For Al2CdS4 (spinel), I look for the share of S replaced by Se at which the lattice parameter a comes to 10.79 Å, within 0.03 Å, using PET-MAD-S 1.6 in UPET 0.3.1. I can run the calculations at 0, 37.5, 62.5, 87.5 and 100 % and at no other settings.

At 0 %, the first run comes out at 10.30 Å. A value below the target came from the very first run, which used an extreme setting. Only the settings on the opposite side are left, and 37.5 % is tried next, giving 10.51 Å. A straight line through the last two results points to about 88 %. I run 87.5 %, the closest setting available, and it gives 10.79 Å. It falls within the tolerance, which ends the search after three runs.